Goal: the strain along [001] under uniaxial stress at which the uniaxial stress of NbWMo5 (Fmm2) reaches −2.595 GPa, within 0.500 GPa. Calculations use PBEsol in Quantum ESPRESSO 7.5. The available settings are -1.6, -0.8, +0.8 and +1.6 %. No others can be run.

Starting point: +0.8 %. Result: 2.410 GPa. The result is too high. From physics, more stretching needs more tensile stress. That points to −0.8 % as the next setting. −0.8 % gives −2.327 GPa. The value is within the tolerance. The target was −2.595 GPa. Runs made: two runs.